Here 11 crystals that contain strontium are checked one at a time for a density of 8.9 g/cm³, to within 0.2 g/cm³, using LDA in SIESTA.

The candidates and their known mean atomic mass are as follows.

| candidate | structure | mean atomic mass (u) |
|---|---|---|
| Sr4SO3 | Pm-3m | 53.8 |
| BaSrPb2O6 | Cmmm | 73.5 |
| Sr2HfNbO6 | P4/mmm | 54.3 |
| BaSrPb2O6 | Imm2 | 73.5 |
| SrNbO3 | cubic perovskite | 45.7 |
| SrCu3AuSb2 | R3m | 102.7 |
| SrF2 | fluorite | 41.9 |
| SrGa2Au3 | P6/mmm | 136.3 |
| BaSr3BiSb | Imm2 | 121.8 |
| Sr2TiNbO6 | P4/mmm | 41.2 |
| SrHfN2 | R-3m | 73.5 |

The choice is guided by earlier results for crystals that contain strontium. There, crystals with a higher mean atomic mass mostly had a higher density.

The first candidate is SrF2. Its density comes out at 4.5 g/cm³. That is below the target. A crystal with a higher mean atomic mass should help, so SrCu3AuSb2 (102.7 u) is next, giving 9.0 g/cm³. That fits the target of 8.9 g/cm³. The crystal is found after two runs.